**Reaching a target mean nearest-neighbour distance in ZnS (zinc blende) by varying the biaxial strain in the (001) plane**

The question addressed by these PET-OMat-S calculations in UPET 0.3.1 is at which biaxial strain in the (001) plane the mean nearest-neighbour distance of ZnS (zinc blende) equals 2.343 Å, within a tolerance of 0.001 Å. Only the settings -3.6, -2.4, -1.2 and 0 % were available for the runs.

The first run, at 0 %, gives 2.359 Å. At this point the result is too high. It is known that stretching a crystal usually moves its atoms apart. This points the search toward -1.2 %, where the value is 2.351 Å. A straight line through the last two runs reaches the target at about -2.4 %. The nearest available setting is -2.4 %, which gives 2.343 Å. The value is close enough to the target, and the search ends after three runs.

Each run mentioned above appears in the table that follows, in the order in which it was performed.

| strain (%) | mean nearest-neighbour distance (Å) |
|---|---|
| 0 | 2.359 |
| -1.2 | 2.351 |
| -2.4 | 2.343 |